Matching a required density among crystals of three elements

Here the task is to find, among 13 crystals of three elements, a crystal with a density of 4.9 g/cm³, within 0.2 g/cm³. The density is calculated in VASP with PBE, candidate by candidate.

The search can draw on the mean atomic mass of each candidate, already known and given in the table below.

| candidate | mean atomic mass (u) |
|---|---|
| Al6CoRh5 (Cmmm) | 61 |
| TlCu2Te2 (I4/mmm) | 117 |
| Mn3Cu3Sn2 (P-3m1) | 74 |
| ZnBe4Cu (F-43m) | 27 |
| LiHF2 (R-3m) | 11 |
| Ga6P5N (P31m) | 49 |
| WMo2N3 (C2/m) | 70 |
| Zr3HfS8 (R-3m) | 59 |
| Zr3Sn3N8 (R3) | 53 |
| Cd3Te2Se (P-3m1) | 112 |
| Sn5Se3S2 (R-3m) | 89 |
| Ag4SeS (Amm2) | 90 |
| ZnRuB4 (Pmm2) | 35 |

Since earlier results for crystals of three elements mostly pair a higher mean atomic mass with a higher density, the candidates are chosen accordingly.

1. The first candidate is Ag4SeS, whose density comes out as 6.3 g/cm³.
2. The result is too high. The next candidate therefore has a lower mean atomic mass: WMo2N3, at 70 u, which gives 11.4 g/cm³.
3. The value for WMo2N3 departs from the target, which the rule of thumb did not predict. The mean atomic mass is thus not all that counts, and the search proceeds. To bring the value down, a crystal with a lower mean atomic mass is needed. LiHF2, with 11 u, gives 2.2 g/cm³.
4. A linear estimate from the last two results places the target near a mean atomic mass of 28 u. The closest remaining candidate is ZnBe4Cu, at 27 u, which yields 4.8 g/cm³.

This crystal meets the target, and the search ends after four runs.